Which biaxial strain in the (100) plane gives WSeS (Cm) a strain normal to the plane of -0.23 %, within 0.05 %? Runs with GFN1-xTB in tblite 0.8.0 settle it. The available settings are -1.6, -0.8, +0.8 and +1.6 %, and no others can be run.

The search starts at +1.6 %, with a result of -0.49 %.

+0.8 % comes next, because a crystal that is stretched in a plane usually gets thinner across it and the value so far is too low. It gives -0.24 %.

That result is close enough to -0.23 %. The search stops after two runs.